For Sn4Se3S5 (Cm), we want to find the strain along [010] under uniaxial stress at which the mean nearest-neighbour distance comes to 2.5901 Å, within 0.0007 Å. We answer this with calculations using PBEsol in GPAW 26.7.0. It helps to know from the start that runs are possible only at -3.6, -2.4, -1.2 and 0 % and at no setting in between.

We begin at 0 %. This first run gives 2.6049 Å. The value so far is too high. We know that stretching a crystal usually moves its atoms apart, so the next setting should lie on the side this points to. We try -2.4 %, which gives 2.5960 Å.

A straight line through the last two runs reaches the target at about -4.0 %. The nearest setting available is -3.6 %, and it gives 2.5903 Å. We have reached 2.5901 Å within the tolerance, and the search ends here.